# Adjusting the strain along [001] under uniaxial stress to set the density of WSnO5 (Pm)

The target is a density of 6.454 g/cm³ for WSnO5 (Pm), with a tolerance of 0.009 g/cm³. We vary the strain along [001] under uniaxial stress and calculate each setting with SevenNet-l3i5 in SevenNet. For this question the available settings are -3.6, -2.4, -1.2 and 0 %. Intermediate values cannot be run.

The search begins at -3.6 %, with a result of 6.514 g/cm³.

The result so far is too high, and stretching a crystal usually lowers its density. On that basis the search continues with -1.2 %, which returns 6.395 g/cm³.

The last two points, joined by a straight line, suggest about -2.4 %. We take the nearest available setting, -2.4 %, which gives 6.454 g/cm³.

This meets the target of 6.454 g/cm³ within the tolerance, so no further runs are needed.